This section asks which pressure gives TiPd4Ge (P-6m2) a mean nearest-neighbour distance of 2.5852 Å, within 0.0020 Å. Each run is a MACE-MPA-0 calculation in MACE 0.3.16. We can run calculations at 0, 3, 6 and 9 GPa, and at no other settings.

At 0 GPa, the starting point, the result is 2.6004 Å. So far the value is too high. Since pressure usually brings the atoms closer together, the next run moves to the side that this points to, with 3 GPa, and gives 2.5855 Å. This meets the tolerance, and the search ends here, having taken two runs in total.